## Search for a prescribed effective electron mass among crystals that contain aluminium

Which of 15 crystals that contain aluminium has an effective electron mass of 0.691 mₑ, within 0.020 mₑ? We calculate the effective electron mass one candidate at a time with PBE in SIESTA 5.4.2. Before these calculations, each structure was relaxed with PBEsol.

Each candidate's band gap, taken from earlier calculations, is listed in the table.

| candidate | band gap (eV) |
|---|---|
| Al2GaInSbAs3 (P1) | 0.8 |
| La2YAlO6 (P3m1) | 2.7 |
| AlIn3O6 (R3) | 1.8 |
| AlGa2InO6 (R3) | 2.7 |
| La2YAlO6 (P4/mmm) | 1.8 |
| Sc2Al2InN5 (C2/m) | 1.8 |
| ScAl2InO6 (P-3m1) | 3.0 |
| AlGa7As6P2 (Cm) | 1.0 |
| AlGa2P3 (P3m1) | 1.6 |
| AlBN2 (Pmc2_1) | 4.1 |
| YAl4GaN6 (Cm) | 2.9 |
| YAlN2 (P-6m2) | 0.4 |
| Lu2AlBiO6 (I4/m) | 1.4 |
| Y2AlGaN4 (Cm) | 1.4 |
| Zn3Al2O6 (R3m) | 1.9 |

Earlier results for crystals that contain aluminium show that a larger band gap mostly goes with a larger effective electron mass, which guides the choice. We start with ScAl2InO6, whose effective electron mass comes out as 0.459 mₑ. Since the value lies below the target, we turn to AlBN2, whose band gap is larger at 4.1 eV. It gives 0.679 mₑ. This is the crystal sought, found after two runs.